At which biaxial strain in the (0001) plane does the strain normal to the plane of MoSe2 (P6_3/mmc) reach -0.6 %, within 0.1 %? Calculations with r2SCAN+D3(BJ) in the unnamed code are used to find it. No settings other than -1.5, -0.75, +0.75 and +1.5 % can be run.

Starting at -1.5 % gives 0.7 %.

Value too high. The correction follows from the fact that a crystal that is stretched in a plane usually gets thinner across it, so -0.75 % is run next and gives 0.3 %.

From the last two runs, a linear estimate gives roughly +0.94 %. The closest setting that can be used is +0.75 %. It yields -0.3 %.

A linear estimate from the last two runs puts the target near +1.50 %. The next run is at +1.5 %, the closest setting available, and gives -0.6 %.

That meets the target of -0.6 %. Search complete.

The table lists every run above in the order of execution.

| strain (%) | normal strain (%) |
|---|---|
| -1.5 | 0.7 |
| -0.75 | 0.3 |
| 0.75 | -0.3 |
| 1.5 | -0.6 |